Target: mean nearest-neighbour distance of ScIn3O6 (R3) equal to 2.11 Å ± 0.01 Å, varying the share of In replaced by Ga. Method: r2SCAN, run in VASP 6.6.1. The set of permitted settings is restricted to 0, 33.3, 66.7 and 100 %.

The search begins at 66.7 %, where the value obtained is 1.97 Å. Result below target, direction unknown. Second run at 0 %: 2.11 Å. The tolerance is met, and no further runs are needed. The search took two runs.